**Searching among crystals of three elements for a chosen density**

The target is a density of 6.350 g/cm³, with a tolerance of 0.200 g/cm³, and the candidates are 12 crystals of three elements. Their density is calculated one by one with PBE in GPAW.

The known values of the mean atomic mass for the candidates are collected in the following table.

```
candidate,mean atomic mass (u)
LiVS2 (P-3m1),30.5
MgZn2Te3 (Imm2),89.6
ZrPtSi (half-Heusler),104.8
Si5Sn2Pb (Cmm2),73.1
TiTaC2 (R3m),63.2
Zr3TiSe8 (Amm2),79.4
BaAg2Se2 (P-3m1),102.2
AlTlCl4 (I4/mcm),62.2
MgB2C2 (P-3m1),14.0
ZnAgSi (P-6m2),67.1
NbMnFe4 (P-6m2),61.9
Pb4Te3Se (P4/mmm),161.3
```

Among crystals of three elements, earlier results show that those with a higher mean atomic mass mostly also have a higher density. This trend guided the choice of candidates.

1. Starting with Zr3TiSe8, the calculated density is 4.479 g/cm³.
2. Since the result lies below the target, the next candidate should have a higher mean atomic mass. This is BaAg2Se2, with 102.2 u, and its calculation gives 6.223 g/cm³.

This crystal therefore meets the target of 6.350 g/cm³, and no further candidates need to be examined.